Aim: find the pressure at which ZnS (zinc blende) has a density of 4.86 g/cm³, within 0.06 g/cm³. Calculations with PBEsol in the unnamed code. Runs can be set up at -2, -1, 0, 0.9, 2.1, 4.5, 9, 15, 22.5 and 30 GPa. Intermediate settings are not possible.

At 22.5 GPa the first run gives 5.08 g/cm³. The value is too high. Pressure raises the density, so the search moves to 2.1 GPa, which gives 4.32 g/cm³. A straight line through the last two runs reaches the target at about 16.59 GPa. Nearest available setting 15 GPa: 4.84 g/cm³. The target was 4.86 g/cm³, and this result is within tolerance. Done.